At what strain along [0001] under uniaxial stress does the minimum direct gap of GaAlP2 (P3m1) reach 1.453 eV, within 0.006 eV? We answer this with calculations using PBE in VASP 6.6.1. Only the following settings are available for runs: -1.6, -0.8, 0, +0.8 and +1.6 %.

The first run, at +0.8 %, gives 1.555 eV. The first value lies above the target. To learn which way to move, we add a run at -0.8 %, giving 1.499 eV. From a straight line through the last two points we estimate -2.11 %. The closest setting available is -1.6 %, giving 1.454 eV. We can stop here: at -1.6 % the value is 1.454 eV, close enough to the target of 1.453 eV.

It helps to see all the runs together. The table gives them in the order in which they were done.

| strain (%) | minimum direct gap (eV) |
|---|---|
| 0.8 | 1.555 |
| -0.8 | 1.499 |
| -1.6 | 1.454 |